Runs at different values of the strain along [0001] under uniaxial stress were performed with PBEsol in VASP 6.6.1 in order to bring the uniaxial stress of AlGa2InSb4 (R3m) to -1.2 GPa, within 0.2 GPa. Only the settings -3, -1.5, +1.5 and +3 % could be sampled in the runs.

Starting at +1.5 %, the calculation yields 1.3 GPa. The last value was found to be too high. This points to the side of -1.5 %, because more stretching needs more tensile stress, and a value of -1.3 GPa was obtained with that setting. This is within the tolerance of the target, -1.2 GPa, and the search was ended after two runs. Interpolating between the results, a value of exactly -1.2 GPa corresponds to a setting of approximately -1.38 %.